Matching a desired effective electron mass within a set of crystals that contain carbon

We look for a crystal among 11 crystals that contain carbon whose effective electron mass is 1.008 mₑ, to within 0.040 mₑ. Each candidate is calculated in turn with r2SCAN, using VASP 6.6.1.

Earlier calculations provide the minimum direct gap for every candidate, as summarised below.

| candidate | minimum direct gap (eV) |
|---|---|
| AgC2N3 (Cmcm) | 3.5 |
| Cs2PtC2 (P-3m1) | 1.4 |
| SiCO4 (P2_1) | 7.4 |
| ZrSi3C4 (P3m1) | 1.4 |
| LiInC (P6_3/mmc) | 0.4 |
| CsCSN (Pbcm) | 4.5 |
| Ag2CO3 (C2/m) | 0.8 |
| MgCO3 (R-3c) | 6.3 |
| Rb2PdC2 (P-3m1) | 1.7 |
| TiSiC2 (P-4m2) | 0.8 |
| Ge4SnC (P2_1) | 0.7 |

For crystals that contain carbon, previous results indicate that the effective electron mass is mostly larger where the minimum direct gap is larger. This trend is used to choose candidates. The search begins with LiInC. Its calculated effective electron mass is 0.052 mₑ. This is too low, so a crystal with a larger minimum direct gap is next: MgCO3, whose minimum direct gap is 6.3 eV. It gives 1.251 mₑ. From a linear estimate through the last two results, the target lies near a minimum direct gap of 5.1 eV. The closest remaining candidate is CsCSN, at 4.5 eV, which gives 1.009 mₑ. This crystal therefore meets the requirement, which completes the search.